Hunting for a particular refractive index at 589 nm with excitons among crystals that contain vanadium

Which of 10 crystals that contain vanadium has a refractive index at 589 nm with excitons of 2.19, to within 0.01? To find out, the refractive index at 589 nm with excitons is calculated for one candidate at a time with HSE06+BSE in VASP. Before any of these values were calculated, the structures were relaxed using r2SCAN. Earlier calculations already give the energy of the first bright exciton of each candidate, as the table below shows.

| candidate | structure | first bright exciton (eV) |
|---|---|---|
| YScV2O8 | I-4 | 3.47 |
| ScVO4 | Cmcm | 3.77 |
| YVO4 | I4_1/a | 3.52 |
| YVO4 | I4_1/amd | 3.68 |
| VInO4 | Cmcm | 3.71 |
| VGaO4 | Cmcm | 3.70 |
| BiVO4 | I4_1/amd | 3.28 |
| VAlO4 | Cmcm | 3.41 |
| ScVO4 | I4_1/a | 3.47 |
| VGa3O7 | R3m | 3.77 |

For crystals that contain vanadium, past results indicate that the energy of the first bright exciton and the refractive index at 589 nm with excitons tend to move in opposite directions. A higher energy of the first bright exciton therefore points to a lower refractive index at 589 nm with excitons, which informs the next choice.

The first candidate is ScVO4 (I4_1/a), with a refractive index at 589 nm with excitons of 2.43. Too high, so we turn to a higher energy of the first bright exciton, choosing ScVO4 (Cmcm) (3.77 eV), which gives 2.19. That settles it: this is the crystal that meets the target of 2.19.